Which of 12 crystals that contain strontium has a mean nearest-neighbour distance of 2.19 Å, within 0.02 Å? We calculate the mean nearest-neighbour distance for one candidate at a time with CHGNet 0.3.0 in the chgnet package. The mean atomic mass of each candidate is already known and appears in the table below.

```
candidate      structure  mean atomic mass (u)
SrB6               Pm-3m                 21.78
SrNbO3              Imma                 45.70
SrTiO3            I4/mcm                 36.70
SrLi2SnS4          I-42m                 43.56
Sr2TiMoO6           I4/m                 41.51
Sr2TiMnO6         P4/mmm                 37.40
Sr2LaTaO6         P4/mmm                 59.11
SrMgF4            Cmc2_1                 31.32
Sr3BiP             Pm-3m                100.56
BaSrCa2Ti4O12     I4/mmm                 34.43
Sr2VAlO6           Fm-3m                 34.92
Sr2MnO4           I4/mmm                 42.02
```

Earlier results for crystals that contain strontium show that those with a higher mean atomic mass mostly have a larger mean nearest-neighbour distance. This guides the choice of the next candidate.

The first candidate is Sr2TiMoO6, with a mean nearest-neighbour distance of 2.11 Å.

This is too low, so the next candidate has a higher mean atomic mass: SrNbO3, at 45.70 u. It gives 2.16 Å.

To bring the result up toward the target, we choose a higher mean atomic mass: Sr2LaTaO6 with 59.11 u, giving 2.27 Å.

The search closes without a result after three runs. To reach 2.19 Å, the crystal needs mean atomic mass between 45.70 u and 59.11 u, according to the results so far and the search rule. The untried candidates all fall outside that range. Of the computed crystals, SrNbO3 gives the closest value, 2.16 Å.